We search for the share of S replaced by Se that brings the band gap of Li2SO4 (P2_1/c) to 6.118 eV within 0.300 eV, using r2SCAN+rVV10 in VASP 6.6.1. Before these runs, r2SCAN relaxes each crystal structure. The available runs cover 0, 25, 50, 75 and 100 % and no settings in between.

A first calculation at 0 % returns 6.837 eV. The search opens at the extreme end of the range, and the result there is too high. That leaves settings on one side only. We run 50 % next and obtain 5.215 eV. A linear estimate from the last two results points to roughly 22 %, so the next run goes to 25 %, the closest available setting, and returns 5.539 eV. The available settings do not include one that hits the target. Settings 0 % and 25 % are adjacent and their results enclose 6.118 eV, but both miss the tolerance. Setting 25 % gives the closer value, 5.539 eV. A straight line through the two results crosses the target at about 14 %.